Which strain along [111] under uniaxial stress gives KNbO3 (cubic perovskite) a minimum direct gap of 2.554 eV, within 0.007 eV, is determined here by calculations with r2SCAN in Quantum ESPRESSO. All structures had first been relaxed with PBE. Runs could be performed at -2.4, -1.6, -0.8 and 0 % and at no other settings.

The search begins at 0 %, which gives 2.605 eV.

With the first run placed at the extreme end of the range and its result too high, the search could only move in one direction. -0.8 % was therefore tried next, giving 2.570 eV.

The direction was right, the distance not. At -1.6 %, further along, the value is 2.533 eV.

No setting met the target. The neighbouring settings -1.6 % and -0.8 % bracket the target of 2.554 eV, but neither result falls within the tolerance. The closer of the two is -0.8 %, with 2.570 eV, and a straight line between the two results reaches the target at about -1.15 %.

All of the runs just described appear in the table below, arranged in the order they were performed.

<table>
<tr><th>strain (%)</th><th>minimum direct gap (eV)</th></tr>
<tr><td>0</td><td>2.605</td></tr>
<tr><td>-0.8</td><td>2.570</td></tr>
<tr><td>-1.6</td><td>2.533</td></tr>
</table>